The 11 point defects in crystals that contain silicon considered here are calculated one at a time with PET-OMat-S in UPET 0.3.1, until one gives a substitution energy of 0.876 eV within 0.100 eV. The following table gives, for each candidate, the change in volume per atom as found in earlier calculations.

```
candidate   crystal structure                      defect  change in volume (%)
Si6Ge5C                    Cm  Ga-doped, cell of 36 atoms                   0.6
NbSiC2                    R3m   P-doped, cell of 28 atoms                   2.7
Cd2SiGeO6                  R3  Bi-doped, cell of 40 atoms                   5.3
TiSi2                    Fddd   W-doped, cell of 36 atoms                  −0.5
Si3N4                    P31c  Ge-doped, cell of 28 atoms                   1.6
Al2Fe3Si3                 P-1  Ga-doped, cell of 32 atoms                   0.9
Pt2SiGe                    Pm  Pd-doped, cell of 32 atoms                  −0.1
Si3GeSn2N8                 Pm  Hf-doped, cell of 28 atoms                   0.4
SiSn3O8                  Cmmm  Bi-doped, cell of 24 atoms                   3.5
ZrSiC2                   P3m1   B-doped, cell of 48 atoms                   0.9
LaCu2Si2               I4/mmm  Ge-doped, cell of 25 atoms                   0.6
```

For point defects in crystals that contain silicon, earlier calculations indicate that the substitution energy is mostly higher where the change in volume per atom is larger. The selection of candidates follows this trend. The first calculation, for Ge-doped Si3N4, yields 2.576 eV. The result exceeds the target. The next candidate is therefore Hf-doped Si3GeSn2N8, whose change in volume per atom is smaller at 0.4 %, and it yields −4.076 eV. The result falls short of the target. The next candidate is therefore Ga-doped Al2Fe3Si3, whose change in volume per atom is larger at 0.9 %, and it yields 0.822 eV. With the target of 0.876 eV met within the tolerance, the search ends here, after three runs, with this crystal.